## Search among crystals that contain nitrogen for a wanted effective hole mass

The task was to find which of 10 crystals that contain nitrogen had an effective hole mass of 0.654 mₑ, within 0.050 mₑ. The effective hole mass was calculated with r2SCAN in GPAW 26.7.0 for one candidate at a time.

The band gap of each candidate was already known from earlier calculations and is listed below.

| candidate | band gap (eV) |
|---|---|
| YGaN2 (P-4m2) | 0.784 |
| Y2ScAl8InN12 (Cm) | 3.263 |
| ZnSnN2 (Pna2_1) | 0.550 |
| Mg3Zn3In4N8 (C2) | 0.303 |
| ZrBN2Cl (I-4m2) | 2.977 |
| BN (zinc blende) | 5.007 |
| ZrSi3GeSnN8 (R3m) | 1.408 |
| YAl3InN5 (Imm2) | 1.897 |
| ScIn3N4 (Cm) | 1.025 |
| CaMgHN (I-4m2) | 1.826 |

Previous results for crystals that contain nitrogen pointed to a larger effective hole mass in those with a larger band gap, and this served as the guide for the search. The first candidate was Mg3Zn3In4N8, whose effective hole mass came out at 0.190 mₑ. The result was below the target, and we moved to a larger band gap with CaMgHN (1.826 eV), which gave 1.045 mₑ. A linear estimate from the last two results placed the target near a band gap of 1.130 eV. The closest remaining candidate was ScIn3N4 (1.025 eV), which gave 0.371 mₑ. A straight line through the last two results put the target at a band gap of about 1.361 eV. Of the candidates left, ZrSi3GeSnN8 came nearest, at 1.408 eV, and it gave 0.496 mₑ. The search ended without a match. From the results so far and the rule that guided the search, the wanted crystal was expected to have a band gap between 1.408 eV and 1.826 eV, but none of the untried candidates fell in that range. The closest result was that of ZrSi3GeSnN8, at 0.496 mₑ.